# Finding a crystal with a wanted electron affinity among films that contain gallium

This search goes through 13 films that contain gallium looking for an electron affinity of 3.733 eV within 0.040 eV. The electron affinity of each candidate comes from a separate r2SCAN+rVV10 calculation in VASP. The structures used here were relaxed beforehand with PBEsol.

The table below lists the band gap of each candidate, taken from earlier calculations.

\begin{tabular}{lrrr}
\hline
candidate & crystal structure & film & band gap (eV) \\
\hline
AlGaInP3(010) & Imm2 & 7.9 Å & 1.4 \\
Li2Ga2SeS3(11-20) & – & 8 Å, Se at the surface & 2.4 \\
GaInAsP(11-20) & – & 8 Å, As at the surface & 1.7 \\
ScGaO3(10-10) & P6\_3/mmc & 11.4 Å & 1.8 \\
GaAlN2(11-20) & R3m & 9.4 Å & 2.5 \\
Ga2AsN(11-20) & – & 7 Å, As at the surface & 0.8 \\
GaBiO3(11-20) & R3c & 11.0 Å & 2.7 \\
Li2AlGaO4(010) & C2/m & 4.3 Å & 2.5 \\
Li2Ga2TeS3(11-20) & – & 8 Å, Te at the surface & 2.1 \\
GaInSbP(11-20) & P3m1 & 8.4 Å & 1.1 \\
GaCuSeS(11-20) & P3m1 & 7.7 Å & 1.0 \\
AlGaInAs3(11-20) & P3m1 & 10.3 Å & 1.1 \\
GaN(10-10) & wurtzite & 5.5 Å & 2.2 \\
\hline
\end{tabular}

Earlier results for films that contain gallium show that those with a larger band gap mostly have a smaller electron affinity. This guides which candidate to try next.

For GaInSbP(11-20), the first candidate, we get 3.902 eV. Above target. Going to a larger band gap, we calculate AlGaInP3(010) (1.4 eV) and get 4.184 eV. The result for AlGaInP3(010) moved away from the target, against the rule of thumb, so band gap is clearly not the only thing that matters. We need to come down, so we try GaN(10-10), whose band gap of 2.2 eV is larger. The calculation gives 3.745 eV. The result lies within the tolerance, which makes this crystal the answer.